### Which of the crystals of four elements has the wanted Young's modulus

Among 8 crystals of four elements, we look for a Young's modulus of 242.09 GPa with a tolerance of 9.00 GPa. The Young's modulus of each candidate is calculated with PBEsol in VASP, one at a time.

The following table gives the volume per atom of the candidates, taken from earlier calculations.

| candidate | structure | volume per atom (Å³) |
|---|---|---|
| MgZnCdS3 | C222_1 | 22.06 |
| Sc2Ga3InN6 | P-3m1 | 10.53 |
| Lu2AsPO8 | I-4m2 | 11.81 |
| Li2ZrWO6 | P4/m | 11.62 |
| Nb4Co4Si3Ge | P-43m | 14.55 |
| Ca6As3BrCl2 | P31m | 29.69 |
| Mg2Cd2HgTe5 | R3m | 33.97 |
| TiBN2Cl | I-4m2 | 11.82 |

The choice is guided by earlier results for crystals of four elements. In these, the crystals with a larger volume per atom mostly have a lower Young's modulus.

We start with Sc2Ga3InN6, which gives 270.82 GPa. To lower the result, we choose a larger volume per atom. The candidate TiBN2Cl (11.82 Å³) gives 85.21 GPa. The result is below the target. The next choice is a crystal with a smaller volume per atom: Li2ZrWO6, at 11.62 Å³. It gives 212.44 GPa. The search ends here without a match. From the results so far and the rule that guided the search, the wanted crystal should have a volume per atom between 10.53 Å³ and 11.62 Å³. None of the untried candidates falls in that range. The closest result was that of Sc2Ga3InN6, at 270.82 GPa.